## Target volume per atom for LiNbO3 (P2_1/c): search over strain along [010] under uniaxial stress

At which strain along [010] under uniaxial stress does the volume per atom of LiNbO3 (P2_1/c) come to 12.699 Å³, within 0.006 Å³? Calculations with PET-OMat-S in UPET 0.3.1 are used to answer this. Runs can be performed at 0, +1, +2 and +3 %, and at no other setting.

Run 1 is made at +2 % and gives 12.654 Å³.

It is known that stretching a crystal usually gives it more volume. As the value was too low, the search moved to +3 %, and the result was 12.697 Å³.

The deviation from the target is within the tolerance. The search therefore ends.